The question is which of 12 crystals that contain tungsten has a formation energy of -0.238 eV/atom, to within 0.030 eV/atom. The formation energy is calculated for one candidate at a time with PBE+D3(BJ) in VASP 6.6.1.

From earlier work, the volume per atom of each candidate is as follows.

\begin{tabular}{lrr}
\hline
candidate & structure & volume per atom (Å³) \\
\hline
Ta2W2Te3Se5 & P3m1 & 22.0 \\
TaWTe2Se2 & P-6m2 & 22.5 \\
TaReW2Se8 & P-6m2 & 20.2 \\
TiWO4 & P-6m2 & 11.4 \\
Ta4WS8 & P-3m1 & 17.2 \\
HfWSeS3 & P3m1 & 19.8 \\
WMoTeSe3 & C2/m & 20.9 \\
WS3 & P-42\_1m & 30.1 \\
Nb3WS8 & Imm2 & 18.4 \\
W2Sn2SeS7 & Cm & 20.7 \\
TiVW2S8 & Pmm2 & 17.4 \\
VW3Se3S5 & P3m1 & 18.1 \\
\hline
\end{tabular}

The choice is steered by earlier results for crystals that contain tungsten, in which volume per atom and formation energy mostly rise together, a larger volume per atom going with a higher formation energy.

1. Starting with Nb3WS8: -1.102 eV/atom.
2. Since that is too low, TaWTe2Se2 is run next for its larger volume per atom (22.5 Å³). It gives -0.366 eV/atom.
3. The value falls short, so we pick WS3, with a larger volume per atom of 30.1 Å³. Result: -0.225 eV/atom.

This is the crystal we were looking for, so the search stops here.